Tuning the volume per atom of WMoSeS3 (P3m1) by biaxial strain in the (0001) plane

At what biaxial strain in the (0001) plane would the volume per atom of WMoSeS3 (P3m1) reach 18.190 Å³, within 0.020 Å³? Calculations with PBE+D3(BJ) in GPAW were used to find out. Only a fixed set of settings was available for the simulations: -0.5, 0, +0.5 and +1 %.

The first run, at 0 %, gave 17.896 Å³.

With the current value too low, the search drew on a basic fact: stretching a crystal usually gives it more volume. Following it, the next run was made at +0.5 % and gave 18.044 Å³.

Drawing a straight line through the two latest results suggested about +0.99 %. The nearest setting, +1 %, gave 18.193 Å³.

That was close enough to 18.190 Å³, and the search ended after three runs.